### Finding a crystal with a set minimum direct gap among crystals of two elements

The question in this part is which of 8 crystals of two elements has a minimum direct gap of 2.45 eV, within 0.05 eV, where the minimum direct gap is calculated for one candidate at a time with B1WC in VASP 6.6.1. Before these calculations, the structures of the crystals had been relaxed with a different method, r2SCAN+D3(BJ).

The mean atomic mass of every candidate is already known and is listed in the table below.

| candidate | mean atomic mass (u) |
|---|---|
| SiS2 (CdI2 type) | 31 |
| ZnTe (R-3m) | 96 |
| InSe (C2/m) | 97 |
| SiSe2 (CdI2 type) | 62 |
| InSe (R3m) | 97 |
| RuO4 (C2/c) | 33 |
| AuCl3 (P2_1/c) | 76 |
| MgTe (R-3m) | 76 |

The choice of candidates was guided by earlier results for crystals of two elements, which show that those with a higher mean atomic mass mostly have a smaller minimum direct gap.

The search begins with InSe (C2/m), for which the calculation gives 2.03 eV. The value is below the target, so the search moves to a candidate with a lower mean atomic mass. This is AuCl3, whose mean atomic mass is 76 u, and it gives 2.46 eV. Since this result lies within the tolerance, this crystal is the one being looked for, and the search was complete after two runs.